## Matching of a target volume per atom within a set of crystals of space group C2/c that contain oxygen

The task is to identify which of 14 crystals of space group C2/c that contain oxygen has a volume per atom of 15.4 Å³ within 0.2 Å³. Candidates are calculated one after another with MACE-MPA-0, using MACE 0.3.16. The following table gives the known mean atomic mass of each candidate.

| candidate | mean atomic mass (u) |
|---|---|
| Au2GeO2 | 99.7 |
| ScInSi2O7 | 29.8 |
| AuO | 106.5 |
| Ta2O5 | 63.1 |
| LiBiO3 | 52.8 |
| NaSbO2 | 44.2 |
| Zn3Sb2O8 | 43.7 |
| Zr3HfO8 | 48.3 |
| LaBiO4 | 68.6 |
| Ga2GeO5 | 36.5 |
| NaGaSi2O6 | 24.5 |
| LaNbO4 | 49.3 |
| Cu2PbO2 | 73.3 |
| CO2 | 14.7 |

Candidates were chosen with reference to earlier results for crystals of space group C2/c that contain oxygen, which show that a higher mean atomic mass mostly goes with a larger volume per atom.

1. Starting with CO2, a value of 8.1 Å³ is obtained.
2. A crystal with a higher mean atomic mass is required because the result lies below the target. AuO, with a mean atomic mass of 106.5 u, is calculated next and gives 16.8 Å³.
3. A straight line through the last two results places the target at a mean atomic mass of about 91.7 u. Of the remaining candidates, Au2GeO2 (99.7 u) comes closest and gives 16.4 Å³.
4. From a linear estimate, a mean atomic mass of about 82.7 u is expected to give the target. The calculation is therefore performed for Cu2PbO2 (73.3 u), the closest remaining candidate, giving 15.7 Å³.
5. The straight line through the latest two results reaches the target near a mean atomic mass of 62.0 u. Ta2O5, whose mean atomic mass of 63.1 u is the closest of the remaining candidates, is calculated next and gives 12.4 Å³.
6. Based on a straight line through the last two values, the target lies at a mean atomic mass of approximately 72.4 u. The closest candidate not yet calculated is LaBiO4, at 68.6 u, and its result is 15.3 Å³.

This crystal is thus the one sought, and no further candidates were calculated. In total, six runs were made.